Among 13 films that contain titanium, we look for a work function of 2.34 eV, within 0.04 eV. One candidate at a time, PBEsol calculations in Quantum ESPRESSO give the work function.

Previous calculations supply the mean nearest-neighbour distance for all candidates. We list them here.

\begin{tabular}{lrrr}
\hline
candidate & crystal structure & film & mean nearest-neighbour distance (Å) \\
\hline
TiSe(100) & Pnma & 12.8 Å & 2.53 \\
HfTiNbC3(110) & I4mm & 4.5 Å & 2.14 \\
TiSi2(001) & Fddd & 10.6 Å & 2.51 \\
Ti3Sn(0001) & P6\_3/mmc & 4.7 Å & 2.72 \\
TiNiSi(001) & Pnma & 10.4 Å & 2.37 \\
HfTi2N3(001) & Immm & 4.6 Å & 2.10 \\
LiTiO2(001) & I4\_1/amd & 6.3 Å & 1.99 \\
Ti2Si3Ge(100) & C2 & 8.4 Å & 2.54 \\
HfTiGe2(010) & Amm2 & 5.7 Å & 2.66 \\
TiAl3(100) & I4/mmm & 7.6 Å & 2.70 \\
TiTaC2(110) & P4/mmm & 4.4 Å & 2.13 \\
ZrTiC2(010) & Pmmn & 9.0 Å & 2.18 \\
Zr2TiN3(10-10) & P-3m1 & 8.2 Å & 2.08 \\
\hline
\end{tabular}

Among films that contain titanium, a larger mean nearest-neighbour distance mostly goes with a larger work function, according to earlier results. This guides which candidate we try.

The first candidate is TiNiSi(001), and its work function comes out as 4.01 eV. Since the value is too high, we try Zr2TiN3(10-10), which has a smaller mean nearest-neighbour distance (2.08 Å). It gives 3.67 eV. The result is too high. Next comes LiTiO2(001), whose mean nearest-neighbour distance is smaller at 1.99 Å, and it yields 2.35 eV. The search therefore ends with this crystal as the one we are looking for.